Which of 12 crystals that contain palladium has a degree of spin polarisation near the Fermi level of 43.0 %, within 2.0 %? To find out, I calculated the degree of spin polarisation near the Fermi level with r2SCAN in the unnamed code for one candidate after another. Earlier calculations give the volume per atom for all candidates. I list them below.

| candidate | structure | volume per atom (Å³) |
|---|---|---|
| FeNi4Pd2Pt | P4mm | 12.5 |
| CoNiPd4Sn2 | Pmmm | 15.1 |
| CoPd | C2/m | 13.1 |
| Fe2CoPd2 | I4mm | 13.2 |
| Al2Ni5Pd | I4/mmm | 11.6 |
| Mn4Co3Pd | P4/mmm | 12.4 |
| MnPdSb | half-Heusler | 19.9 |
| Ni4PdPt2 | R3m | 13.0 |
| MnNi4Pd2Pt | P4mm | 12.8 |
| MnFePd6 | Fm-3m | 14.6 |
| FePd | R-3m | 13.8 |
| MnPd2Ge | Heusler | 14.8 |

Among crystals that contain palladium, the earlier calculations mostly pair a larger volume per atom with a lower degree of spin polarisation near the Fermi level. I applied this rule only to crystals that contain palladium when choosing the next candidate.

The search began with FeNi4Pd2Pt, which gave a degree of spin polarisation near the Fermi level of 67.7 %.

Too high. I picked MnPd2Ge next, with a larger volume per atom of 14.8 Å³, and obtained 3.1 %.

The last two results place the target at a volume per atom of about 13.4 Å³ on a straight line. Nearest among the remaining crystals is Fe2CoPd2 (13.2 Å³), which gave 61.5 %.

Following a straight line through the last two results leads to a volume per atom of about 13.7 Å³. I ran FePd, the nearest remaining candidate at 13.8 Å³, and obtained 68.8 %.

With FePd the value moved away from the target, which the rule of thumb did not predict. The volume per atom is not the whole story, and I continued. Since the result was too high, the next candidate needed a larger volume per atom. I chose MnFePd6, with 14.6 Å³, and got 42.9 %.

With this result within the tolerance, the search is over after five runs, and this is the crystal I was after.